Target: a Debye temperature of 236 K, within 20 K. Candidates: 13 crystals of space group Amm2. Method: PET-OMat-S in UPET, one candidate at a time. Candidates and their known mean atomic mass:

<table>
<tr><th>candidate</th><th>mean atomic mass (u)</th></tr>
<tr><td>TiPN3</td><td>24.2</td></tr>
<tr><td>Hf3WSi8</td><td>78.7</td></tr>
<tr><td>ZrTi9Ge6</td><td>59.9</td></tr>
<tr><td>Ti3Nb2VN6</td><td>38.7</td></tr>
<tr><td>MnFe2Ni2Pd3</td><td>75.4</td></tr>
<tr><td>ScInN2</td><td>46.9</td></tr>
<tr><td>Ni5IrWMo</td><td>95.7</td></tr>
<tr><td>Na6SbPTe8</td><td>82.0</td></tr>
<tr><td>Co3Pd2RuSi3</td><td>63.9</td></tr>
<tr><td>ZrHfTiAlN</td><td>71.7</td></tr>
<tr><td>AlGa2InSb4</td><td>96.0</td></tr>
<tr><td>CrCoB2</td><td>33.1</td></tr>
<tr><td>Al3GaSb4</td><td>79.7</td></tr>
</table>

For crystals of space group Amm2, earlier results link the two properties. Those with a higher mean atomic mass mostly have a lower Debye temperature. The next candidate is chosen on this basis. First we calculate Ni5IrWMo. The Debye temperature is 396 K. Above the target, so we move to a higher mean atomic mass. AlGa2InSb4 has 96.0 u and gives 229 K. This crystal is the match. The search took two runs.